Candidates: 14 crystals of space group Cm. Target electronic permittivity: 5.6, within 0.2. Method: PBEsol in VASP, one candidate at a time. The table lists the band gap for each candidate. The values come from earlier calculations.

```
candidate	band gap (eV)
CaMg2CdS4	2.46
AsP2N5	2.43
KPTeH2O3	2.94
Mg4TeS3	1.82
YScC3N6	2.01
Y2Tl2TeS3	1.34
CsPTeH2O3	2.67
Al6As5P	1.32
Na2IBrO6	3.87
Y2HfTiO7	4.22
CuAg2Se3C3N3	1.66
MgCdSeS	1.50
Y2HfGeO7	4.29
Mg2TiSiO6	3.55
```

Earlier results for crystals of space group Cm show a trend. Those with a larger band gap mostly have a lower electronic permittivity. This guides the choice.

The first candidate is Na2IBrO6. Its electronic permittivity comes out at 2.3. Too low. YScC3N6, with a smaller band gap of 2.01 eV, comes next. It yields 5.2. Linear estimate for the band gap: about 1.75 eV. Nearest remaining candidate: Mg4TeS3, at 1.82 eV. Result: 4.6. The rule of thumb fails for Mg4TeS3. The result moved away from the target. The band gap is only a partial guide. With the value too low, the next choice is Al6As5P, which has a smaller band gap of 1.32 eV and gives 9.3. By a linear estimate, the target lies near a band gap of 1.71 eV. The next candidate is CuAg2Se3C3N3 (1.66 eV), the closest left. It gives 4.3. The linear estimate calls for a band gap near 1.57 eV. The closest remaining candidate is MgCdSeS, with 1.50 eV. The result is 5.5. This is the crystal that was looked for. The search took six runs.